Of 10 crystals of 5 elements, one is sought whose volume per atom comes to 9.2 Å³, within 0.8 Å³. Each candidate is calculated in turn with rVV10 in the unnamed code.

Known values of the mean atomic mass for all candidates:

```
candidate       structure  mean atomic mass (u)
W2Sn2TeSeS6          P3m1                  83.7
H5C9SClO              P-1                  11.6
Nb2Sn2TeSeS6         P3m1                  68.5
GaGeSnSbTe5          P3m1                 113.4
CuH12C4N20F2         P4nc                  11.3
AlGa2In3Se3S3          Cm                  70.3
H2SeC10O2F4           P-1                  16.3
Nb2W2Te4Se3S         P3m1                 111.1
GeSn2Pb5Te2Se6         Cm                 129.7
Ge5Sn2PbTe2Se6         Cm                  96.0
```

The search is guided by a trend seen in earlier results for crystals of 5 elements: where the mean atomic mass is higher, the volume per atom is mostly larger as well.

The search starts with Nb2Sn2TeSeS6, which gives 23.4 Å³. The value is too high. With a lower mean atomic mass of 11.3 u, CuH12C4N20F2 is next and gives 9.1 Å³. Its result meets the target of 9.2 Å³ within the tolerance, and the search among the crystals ends.